Target: a minimum direct gap of 3.829 eV, within 0.200 eV. The candidates are 13 crystals of three elements. Their minimum direct gap is calculated one by one with HSEsol in VASP. Relaxation of the structures was done first, with PBE. The table below gives the known mean atomic mass of each candidate.

\begin{tabular}{lrr}
\hline
candidate & structure & mean atomic mass (u) \\
\hline
Na2NiF6 & Fm-3m & 24.3 \\
GaIn5As6 & Cm & 91.1 \\
AlGa2N3 & P3m1 & 34.7 \\
ZrSiO4 & P2 & 30.6 \\
HfTi3O8 & Pmmm & 37.5 \\
ZrTi3O8 & P-4m2 & 30.2 \\
YScO3 & P3m1 & 36.4 \\
YScO3 & cubic perovskite & 36.4 \\
K2BaSi4 & Ima2 & 46.8 \\
YAl2N3 & P-3m1 & 30.8 \\
MgCuP & Pnma & 39.6 \\
Zr3Si3N8 & Pm & 33.6 \\
Sc2CS & P3m1 & 33.5 \\
\hline
\end{tabular}

Among crystals of three elements, a higher mean atomic mass mostly goes with a smaller minimum direct gap. Earlier results show this. The choice of candidate follows from it.

The opening candidate is YAl2N3, with a result of 2.550 eV. The result is below the target. So a crystal with a lower mean atomic mass comes next: ZrTi3O8, at 30.2 u. It yields 3.562 eV. The result is too low. Next comes Na2NiF6, with a lower mean atomic mass of 24.3 u. Its value is 3.921 eV. The match is found. The search ends here, after three runs.